This section records a search among 14 crystals that contain aluminium for one with an effective hole mass of 1.08 mₑ, within 0.04 mₑ. Each candidate was calculated in turn with RPBE in SIESTA. Before the calculations, the crystal structures had been relaxed with PBEsol. The table below lists the minimum direct gap of each candidate, taken from earlier calculations.

```
candidate          minimum direct gap (eV)
BaTiAl2O6 (R32)                       1.69
AlGa5P6 (Pm)                          1.74
AlGaIn4P6 (P3m1)                      0.73
Al4Ga4Sb3As5 (Pm)                     0.41
ScAlO3 (R3c)                          4.87
AlGaIn4N6 (P3m1)                      0.36
Al3As2P (I-4m2)                       1.93
Al5In2As7 (I-4m2)                     1.39
Al5InN6 (P3m1)                        1.63
AlGa2In2N5 (R3m)                      0.71
BaZrAl2O6 (R32)                       3.14
YAl2GaN4 (P-42m)                      2.72
BaHfAl2O6 (R32)                       3.38
LuAlO3 (P-3m1)                        3.22
```

I relied on a trend seen in earlier results for crystals that contain aluminium: where the minimum direct gap is larger, the effective hole mass is mostly larger as well.

My first calculation was for BaTiAl2O6. The result is 1.02 mₑ. That is too low, so I turned next to a crystal with a larger minimum direct gap: Al3As2P, whose minimum direct gap is 1.93 eV. It gives 0.28 mₑ. Against the rule of thumb, Al3As2P took the result further from the target. The minimum direct gap alone does not decide the outcome, and the search goes on. Since the result is too low, the next candidate has a larger minimum direct gap. I chose ScAlO3 (4.87 eV), which gives 1.14 mₑ. Since the result is too high, the next candidate has a smaller minimum direct gap. I chose LuAlO3 (3.22 eV), which gives 1.01 mₑ. Too low, so I looked for a larger minimum direct gap and took BaHfAl2O6 (3.38 eV). The result is 1.10 mₑ. So this is the crystal that the search was meant to find, reached after five runs.